# Al2O3 (C2/m): setting the strain normal to the plane by biaxial strain in the (001) plane

We want to know at what biaxial strain in the (001) plane the strain normal to the plane of Al2O3 (C2/m) comes to −0.825 %, give or take 0.090 %. To find out, we run PBEsol in GPAW 26.7.0. Runs can only be done at the following settings: -1.6, -0.8, +0.8 and +1.6 %.

The first setting is −1.6 %, which gives 1.010 %. The result so far is too high. Since a crystal that is stretched in a plane usually gets thinner across it, the next run uses +0.8 %, which gives −0.434 %. Fitting a straight line to the last two points gives about +1.45 %. The closest setting we can use is +1.6 %, with a result of −0.833 %. The run at +1.6 % gives −0.833 %, which is within tolerance. The search took three runs.